Selecting one of the crystals of the WC type by its density

We search 12 crystals of the WC type for a density of 10.0 g/cm³ within 0.2 g/cm³. The density of each candidate is calculated separately with LDA in CP2K.

Below, each candidate is listed with its known mean atomic mass.

| candidate | mean atomic mass (u) |
|---|---|
| ZnAg | 86.62 |
| InP | 72.90 |
| PbSb | 164.48 |
| MnCo | 56.94 |
| SnC | 65.36 |
| InAg | 111.34 |
| BN | 12.41 |
| CdS | 72.23 |
| SiC | 20.05 |
| GaP | 50.35 |
| PbBi | 208.09 |
| PbAs | 141.06 |

We rely on a trend found in earlier results for crystals of the WC type. A higher mean atomic mass there mostly comes with a higher density. This trend informs which candidate to try.

The first calculation, for BN, gives 3.6 g/cm³.

Too low a result calls for a higher mean atomic mass. The candidate PbAs, at 141.06 u, gives 10.0 g/cm³.

The result agrees with the target of 10.0 g/cm³ within the tolerance. This crystal is the one looked for.